I looked for the pressure at which the density of LaLuAl2O6 (P-3m1) reaches 6.788 g/cm³, within 0.030 g/cm³, by calculating it with PET-OMat-S in UPET. Only 0, 5, 10, 15 and 20 GPa can be used as settings.

Starting at 0 GPa, I obtain 6.147 g/cm³. I found the value to be too low. As pressure raises the density, the next setting to try was 10 GPa, and it gave 6.500 g/cm³.

Drawing a straight line through the two most recent results puts the target at roughly 18.2 GPa. The nearest setting I can use is 20 GPa. It gives 6.802 g/cm³. This is within the tolerance of the target, so I stopped the search here.